Using PET-OMat-S in UPET, I calculate the elastic constant C12 of one candidate at a time, looking among 14 crystals of space group P3m1 that contain carbon for a value of 108 GPa within 5 GPa. The table below lists the formation energy of every candidate, taken from earlier calculations.

| candidate | formation energy (eV/atom) |
|---|---|
| Si3Ge5Sn3C | 0.2643 |
| ZrGeSnC | 0.3621 |
| Hf2NbCN2 | −1.3736 |
| ZrHf2B2C | −0.5966 |
| TaCr3CN3 | −0.4810 |
| Zr4Ta2CN5 | −1.1343 |
| Ti2NbCN2 | −1.2978 |
| TaW2MoCN3 | −0.4750 |
| Zr2NbCN2 | −1.3462 |
| HfNb3Mo2C3 | −0.4177 |
| TaSi2SnC2 | 0.1814 |
| Ta3VC2 | −0.5704 |
| VSiSnC | 0.7466 |
| TiVC | −0.5687 |

For crystals of space group P3m1 that contain carbon, earlier results show formation energy and elastic constant C12 mostly moving in opposite directions: a higher formation energy usually means a lower elastic constant C12. I pick candidates accordingly.

The first candidate is Hf2NbCN2, and its elastic constant C12 comes out as 146 GPa. That is too high, so I turn to a crystal with a higher formation energy: Zr4Ta2CN5, at −1.1343 eV/atom. It gives 124 GPa. Above the target, so the next candidate should have a higher formation energy. ZrHf2B2C, at −0.5966 eV/atom, gives 117 GPa. A linear estimate places the target at about 0.0947 eV/atom in formation energy. Among the remaining crystals, TaSi2SnC2 (0.1814 eV/atom) is nearest. Its result is 107 GPa. This crystal fits the requirement. Search complete.